Using PBE+D3(BJ) in Quantum ESPRESSO, we look for the pressure that brings the Young's modulus of SnS2 (CdI2 type) to 94.58 GPa, with a tolerance of 2.00 GPa. The available settings are limited to 0, 1.5, 3, 4.5 and 6 GPa.

At 0 GPa, the first calculation yields 58.05 GPa. The first run already used a setting at one end of the range, and its result came out too low. That leaves only the settings on one side, so the next run uses 1.5 GPa, which gives 70.83 GPa.

The last two runs, joined by a straight line, put the target at roughly 4.3 GPa. At 4.5 GPa, the closest setting to that, the result is 87.20 GPa. From a straight line through the previous two runs, the estimate is about 5.9 GPa. The next run is at 6 GPa, as near to it as we can get, giving 93.53 GPa. The result is close enough to the target, so we are done after four runs.